Among 13 crystals that contain germanium we look for a crystal whose band gap is 1.9 eV to within 0.2 eV. Each candidate is calculated separately with HSE06, using the unnamed code. Before these calculations, the structures had been relaxed with a different method, PBEsol.

The following table gives the known mean atomic mass of every candidate.

```
candidate,structure,mean atomic mass (u)
LuScSiGeO7,P1,39.3
Si2Ge,P3m1,42.9
Cs2GePbCl6,Fm-3m,75.8
Ge4Te3Se,R3m,94.0
Sc2GeTe4,I-4m2,96.1
Hf2SiGeSe2,P-4m2,102.6
GeTe,Pnma,100.1
GeTe,rock salt,100.1
HfGeO4,F-43m,52.5
LaCo2Ge2,I4/mmm,80.4
GeSnO4,F-43m,42.6
Sr4GeSnO8,C2/m,47.8
MnRuGe,P6_3/mmc,76.2
```

For crystals that contain germanium, earlier results suggest that a higher mean atomic mass usually comes with a smaller band gap, so the choice follows that trend. First, Sr4GeSnO8 is calculated, with a band gap of 4.5 eV. The value is too high. Moving to a higher mean atomic mass, we calculate Cs2GePbCl6, whose mean atomic mass is 75.8 u, and obtain 1.9 eV. The search ends here after two runs: this crystal meets the target.